Among 12 crystals that contain germanium, we seek a Young's modulus of 75.0 GPa, within 6.0 GPa. Each trial is one GFN1-xTB calculation in tblite. Below, volume per atom for each candidate, taken from earlier calculations.

```
candidate,structure,volume per atom (Å³)
SiGe,P-6m2,23.18
Si2Ge3Sn5,Cm,27.93
Ge7C5,R3,14.51
Si4GeSnN8,R3m,9.49
TiSi4GeN8,I-4,10.66
Ge13Sn,Cm,24.84
SiGe3Sn2,Cm,26.36
Si6GeSn,R3m,23.22
SiGe11,Cm,24.19
Si4GeSnC4,P3m1,13.40
Si2Ge3Sn3,Fmm2,26.59
SiGe,P6_3mc,23.14
```

For crystals that contain germanium, earlier results show that those with a larger volume per atom mostly have a lower Young's modulus, so the choice follows volume per atom.

The first candidate is Ge7C5, with a Young's modulus of 182.9 GPa. This is too high, so a crystal with a larger volume per atom comes next: SiGe (P6_3mc), with a volume per atom of 23.14 Å³. It gives 94.9 GPa. A straight line through the last two results puts the target at a volume per atom of about 25.09 Å³. Of the crystals left, Ge13Sn comes nearest (24.84 Å³), and it gives 83.2 GPa. By a straight line through the last two points, the target needs a volume per atom near 26.03 Å³. SiGe3Sn2, with 26.36 Å³, is closest among the rest and yields 67.5 GPa. Solution. To reach 75.0 GPa, the wanted crystal would need a volume per atom between 24.84 Å³ and 26.36 Å³, as follows from the results and the search rule. No untried candidate falls in this interval, and the search closes here. The closest value obtained was 67.5 GPa, for SiGe3Sn2.